I wanted to know at which biaxial strain in the (0001) plane the volume per atom of InN (wurtzite) reaches 15.79 Å³, within 0.04 Å³. I answered this with calculations using PBEsol in VASP 6.6.1. Only the settings 0, +1.5, +3 and +4.5 % are open to calculation here.

A first calculation at 0 % gives 15.50 Å³. The current value is too low. From physics, stretching a crystal usually gives it more volume. The next setting is therefore +3 %, and there the value is 16.03 Å³. The linear estimate from the last two runs is about +1.6 %. I used +1.5 %, the nearest setting available, and it gives 15.77 Å³. The result meets the target of 15.79 Å³ within the tolerance, so the search ends after three runs.